## The thickness of a film with (10-11) faces needed for a chosen minimum direct gap in MgSiO3 (R-3)

For MgSiO3 (R-3), which thickness of a film with (10-11) faces brings the minimum direct gap to 2.900 eV, within 0.030 eV? We calculate it with PBE+D3(BJ), using VASP. The atoms sit where a prior LDA relaxation put them. The available runs are at 3.9, 7.8, 11.7 and 15.6 Å only.

Run one, at 7.8 Å: 3.287 eV.

That is too high. One run does not tell us which way to go, so we try 15.6 Å next and get 3.458 eV.

The result moved away from the target, so the next run is at 3.9 Å, the other way: 2.914 eV.

That is within the tolerance, so the search stops here.